Suppose we need a crystal with a mean nearest-neighbour distance of 1.465 Å, within 0.030 Å, from a set of 12 crystals of space group C222. Calculations with PBE in VASP 6.6.1 are done for one candidate after another. We already know the mean atomic mass of every candidate, as the table below shows.

\begin{tabular}{lr}
\hline
candidate & mean atomic mass (u) \\
\hline
YSc4Ga2InN8 & 39.7 \\
TiCr2Ge6 & 65.3 \\
ZrC2O6 & 23.5 \\
In3Ge2BiS8 & 68.2 \\
Ti2NbVO8 & 30.6 \\
Zr2HfTiSe8 & 86.7 \\
ZrTi2MoO8 & 34.2 \\
ZrHfTi2O8 & 41.1 \\
Nb2MnSi6 & 45.5 \\
HfTi3O8 & 37.5 \\
Al8Cu2PtIr & 60.9 \\
TiV2WGe8 & 76.2 \\
\hline
\end{tabular}

Earlier results for crystals of space group C222 show that those with a higher mean atomic mass mostly have a larger mean nearest-neighbour distance. This guides the choice of the next candidate.

For In3Ge2BiS8, the first candidate, the result is 2.627 Å. The value lies above the target, so the next candidate should have a lower mean atomic mass. We choose ZrC2O6 (23.5 u) and obtain 1.446 Å. The result agrees with 1.465 Å within the tolerance, so this is the crystal that was sought.